## A target defect formation energy among boron interstitials

Using r2SCAN+rVV10 in the unnamed plane-wave code, we calculate the defect formation energy of 9 boron interstitials one at a time until one reaches 3.3 eV, within 0.1 eV.

The following table gives the maximum shift of a host atom of every candidate, as found in earlier calculations.

| candidate | crystal structure | defect | max. shift of a host atom (Å) |
|---|---|---|---|
| CoSi | P2_13 | B interstitial, cell of 33 atoms | 0.30 |
| Ti3O | P-31c | B interstitial, cell of 49 atoms | 0.02 |
| Mg3BN3 | P4/mmm | B interstitial, cell of 57 atoms | 0.72 |
| Sc2AlSi2 | P4/mbm | B interstitial, cell of 31 atoms | 0.08 |
| W3Mo2N5 | Cm | B interstitial, cell of 31 atoms | 0.79 |
| BN | zinc blende | B interstitial, cell of 33 atoms | 0.69 |
| ThNi2 | cubic Laves | B interstitial, cell of 25 atoms | 0.39 |
| Ta4Co3 | P6/mmm | B interstitial, cell of 29 atoms | 0.55 |
| TaS2 | R3m | B interstitial, cell of 25 atoms | 0.20 |

Earlier results for boron interstitials show that those with a larger maximum shift of a host atom mostly have a higher defect formation energy, and we use this to guide the choice of the next candidate.

1. The B interstitial in Ti3O is calculated first, and its defect formation energy is -0.7 eV.
2. As this falls short, the next choice is the B interstitial in CoSi, whose maximum shift of a host atom of 0.30 Å is larger, and its result is 3.4 eV.

This is the crystal we were looking for, so the search ends here after two runs.